The question here is which of 13 crystals that contain phosphorus has an effective hole mass of 0.7 mₑ, within 0.1 mₑ, with the effective hole mass calculated for one candidate at a time at the rev-vdW-DF2 level in VASP 6.6.1. As a starting point, the band gap of every candidate is available from earlier calculations, and these values are given in the following table.

```
candidate,structure,band gap (eV)
LiPO3,R3m,3.077
P2Te2S,R-3m,0.430
GePbPBr,Pmn2_1,0.487
PtSnP2Se6,C2,0.573
GaBAsP,R3m,0.673
B3PN2,R32,1.664
GaAsP2S6,P2_1,0.876
VPb3PO8,R3m,3.089
Ag2PbPI,P3m1,0.604
PbPTe3,R-3,0.463
SiP,Cmc2_1,1.113
GaB3P2N2,P-6m2,0.698
AlB5P6,Pm,0.459
```

For crystals that contain phosphorus, earlier results show that the band gap and the effective hole mass mostly rise together, with a larger band gap usually coinciding with a larger effective hole mass, and the search made use of this. Calculated first, GePbPBr has an effective hole mass of 0.4 mₑ. Too low a result leads next to GaAsP2S6, whose band gap of 0.876 eV is larger, and the calculation gives 0.7 mₑ. This crystal is therefore the one that was sought, and the search ended there.